We require a crystal, from 12 crystals that contain lanthanum, whose band gap is 1.4 eV (tolerance 0.2 eV). Each candidate is calculated in turn with CP2K at the LDA level. Structural relaxation was carried out separately, with PBEsol, prior to these calculations. The mean atomic mass of each candidate is already known and is listed below.

| candidate | structure | mean atomic mass (u) |
|---|---|---|
| LaY3O6 | Cm | 50 |
| La2ScAlO6 | P4/mmm | 45 |
| LaB3O6 | C2/c | 27 |
| LaMg2PO2 | I4/mmm | 42 |
| LaTi2BiO6 | Pmm2 | 54 |
| LaTiGe2 | Cmcm | 83 |
| LaScFeBiO6 | R3 | 54 |
| LaSb3O8 | Cm | 53 |
| LaAlSe3 | P6_3/mmc | 81 |
| LaCrSi | P4/nmm | 73 |
| La2AlGaO6 | P4/mmm | 47 |
| LaSO | Cmce | 62 |

In crystals that contain lanthanum, earlier calculations show the band gap tending to be smaller when the mean atomic mass is higher. Candidates are chosen with this in mind. We began with LaTiGe2, which gives 0.0 eV. This is below the target, so a crystal with a lower mean atomic mass was chosen next: LaCrSi, whose mean atomic mass is 73 u. It gives 0.0 eV. The value falls short of the target. We therefore moved to LaSO, whose mean atomic mass is lower at 62 u, and obtained 1.3 eV. This crystal fits the target, and the search stops here.